**Finding the biaxial strain in the (001) plane that gives SnS (rock salt) a target density**

We want to find the biaxial strain in the (001) plane at which SnS (rock salt) has a density of 5.103 g/cm³, to within 0.010 g/cm³, using PBE in VASP. Because runs can only be done at -1, 0, +1 and +2 %, the question has to be settled at one of these settings.

The first run, at 0 %, gives 5.019 g/cm³.

Our current value is too low. Physics points the way here: stretching a crystal usually lowers its density. Following that, we moved to −1 % and obtained 5.109 g/cm³.

The result is within the tolerance, which completes the search after two runs.